Among 13 crystals of two elements, I wanted one with a minimum direct gap of 1.29 eV, to within 0.20 eV. The minimum direct gap was calculated with r2SCAN in VASP for one candidate at a time. Before these calculations, the structures had been relaxed with PBE.

Known mean atomic mass of the candidates:

| candidate | structure | mean atomic mass (u) |
|---|---|---|
| Cs2Se5 | P2_12_12_1 | 94.38 |
| Si4Sn | Imma | 46.21 |
| FeP2 | Pnnm | 39.26 |
| WO3 | ReO3 type | 57.96 |
| MgO | rock salt | 20.15 |
| Sc2O3 | R-3c | 27.58 |
| CO2 | P6_222 | 14.67 |
| Rh2O3 | R-3c | 50.76 |
| SnO2 | I-4 | 50.24 |
| SiC | wurtzite | 20.05 |
| TiO2 | Pnma | 26.62 |
| Ta2O5 | I4/mmm | 63.13 |
| ZrO2 | fluorite | 41.07 |

Earlier results for crystals of two elements show that those with a higher mean atomic mass mostly have a smaller minimum direct gap. I used this to guide the choice.

I started with TiO2, which gives 3.61 eV. To bring the value down I chose Rh2O3, with a higher mean atomic mass (50.76 u). It gives 1.14 eV. That is close enough to 1.29 eV, so the search ends with this crystal.